Matching a target maximum instantaneous d-shell moment within crystals of two elements

The search covers 9 crystals of two elements for a maximum instantaneous d-shell moment of 1.491 μB, within 0.030 μB. Each candidate is run separately with PBEsol+DMFT in w2dynamics. The structures were relaxed beforehand with r2SCAN, a different method. DMFT describes the paramagnet at 600 K. The table lists the maximum lasting d-shell moment of each candidate, as known from earlier calculations.

```
candidate	max. lasting moment of a d shell (μB)
RhP2 (P2_1/c)	0.000
CoGe2 (I4/mcm)	0.097
Ru3W (P6_3/mmc)	0.088
Ni3Mo (Pmmn)	0.148
MnPt3 (Cu3Au type)	3.965
AlNi (C2/m)	0.052
Al3Ni (Pmmm)	0.052
PdSn (NiAs type)	0.021
AlNi3 (Cu3Au type)	0.154
```

For crystals of two elements, earlier results suggest that the maximum instantaneous d-shell moment is mostly larger where the maximum lasting d-shell moment is larger, so the choice follows the maximum lasting d-shell moment.

First up is Al3Ni, at 0.979 μB. To go up, the next choice is AlNi3, whose maximum lasting d-shell moment of 0.154 μB is larger. It gives 0.999 μB. Since the result falls short of the target, the next candidate is chosen with a larger maximum lasting d-shell moment. This is MnPt3, with a maximum lasting d-shell moment of 3.965 μB, and its calculation yields 4.071 μB. Outcome: none. By the search rule and the results so far, the maximum lasting d-shell moment should lie between 0.154 μB and 3.965 μB. No remaining candidate has a maximum lasting d-shell moment in that interval. The nearest value came from AlNi3 (0.999 μB).